The aim is to find the pressure at which WMoO6 (Cmmm) has a lattice parameter c of 7.607 Å, within 0.008 Å. Each run is a PET-OMat-S calculation in UPET. Only the settings 0, 5, 10 and 15 GPa are available for runs.

At 0 GPa, the result is 7.674 Å. The current value is too high. Since pressure usually shortens the lattice parameters, the next run uses 10 GPa, which gives 7.555 Å. A linear estimate from the last two runs puts the target near 5.6 GPa. The next run is at 5 GPa, the closest setting available, and gives 7.611 Å. That meets the target of 7.607 Å. Search complete.